# A screen of crystals that contain tungsten for a given minimum direct gap

The aim is to find, among 11 crystals that contain tungsten, one with a minimum direct gap of 1.30 eV (tolerance 0.02 eV). Candidates are calculated one by one using rev-vdW-DF2 in VASP. Each candidate's mean atomic mass, known in advance, is as follows.

```
candidate	structure	mean atomic mass (u)
WMo3Se8	Imm2	91.95
W3MoTeSe7	P3m1	110.66
W2SeS3	Imm2	90.47
WMoS4	Pmmn	68.01
W2Mo2Se7S	P3m1	95.37
W2Se3S	P-6m2	106.11
WMoSe4	P-6m2	99.28
WMo2Te6	P3m1	126.82
W2Se3S	Pmn2_1	106.11
WMoO4	P-3m1	57.30
W3MoSe4S4	Pmm2	90.97
```

The choice was guided by earlier results for crystals that contain tungsten: where the mean atomic mass is higher, the minimum direct gap is mostly smaller. First candidate: W3MoTeSe7, 0.99 eV. The value is below the target, so W2SeS3 is chosen for its lower mean atomic mass of 90.47 u. Its result is 1.30 eV. This crystal is therefore the one sought, and the search ends here.